To see where the mean nearest-neighbour distance of La2SO2 (P-3m1) comes to 2.516 Å within 0.003 Å, I varied the biaxial strain in the (0001) plane and calculated each case with LDA in CP2K 2026.2. Runs are possible only at 0, +1.5, +3 and +4.5 %.

Starting at +3 %, I got a value of 2.477 Å. That is too low, and from one run I couldn't tell which way to go, so I tried +1.5 % next. It gave 2.495 Å. Following a straight line through the last two results, I expected the target near -0.2 %. So I tried 0 %, the nearest setting, and got 2.514 Å. This meets the target of 2.516 Å within the tolerance, and I ended the search after three runs.